For TaNbO5 (Pm), the strain along [100] under uniaxial stress is sought that gives a band gap of 3.710 eV, with a tolerance of 0.006 eV. All runs use HSE06@PBE in GPAW. Before these calculations, all structures were relaxed with PBEsol. The protocol allows calculations at -1, 0, +1 and +2 % and at no intermediate or further settings.

An initial run at -1 % returns 3.672 eV. Since the result at the extreme setting was already too low, the search continues on the one remaining side with 0 %, which gives 3.675 eV. Right direction, insufficient step. Next run at +1 %: 3.708 eV. That lies within the tolerance, and no further runs are needed.